PBEsol calculations in VASP are used to find the biaxial strain in the (001) plane at which CoNiPtW (Pmmm) has a volume per atom of 12.65 Å³, to within 0.01 Å³. Calculations can be done at -0.8, 0, +0.8 and +1.6 % only.

Starting at +0.8 %, the result is 12.75 Å³.

So far the result is too high. Because stretching a crystal usually gives it more volume, the search moves to 0 %. The result there is 12.65 Å³.

That is near enough to 12.65 Å³, so the search ends after two runs.